Among 8 crystals with the fluorite structure that contain fluorine, the aim is to find a crystal with a maximum zone-centre phonon frequency without LO shift of 417.17 cm⁻¹, within 4.00 cm⁻¹. Each candidate is calculated in turn, using LDA in VASP. The table below lists the volume per atom of each candidate, as known from earlier calculations.

| candidate | volume per atom (Å³) |
|---|---|
| CaF2 | 12.5 |
| CdF2 | 12.5 |
| SrF2 | 15.2 |
| HgF2 | 13.6 |
| MgF2 | 9.5 |
| SnF2 | 15.6 |
| PbF2 | 16.4 |
| GeF2 | 13.0 |

The choice is guided by earlier results for crystals with the fluorite structure that contain fluorine, where the maximum zone-centre phonon frequency without LO shift is mostly lower when the volume per atom is larger.

Beginning with SnF2, the workflow obtains a maximum zone-centre phonon frequency without LO shift of 236.50 cm⁻¹. Since the result lies below the target, a crystal with a smaller volume per atom is taken next: MgF2, at 9.5 Å³, which gives 416.47 cm⁻¹. Since the result lies within the tolerance around the target of 417.17 cm⁻¹, this crystal is the one sought, and the search is complete.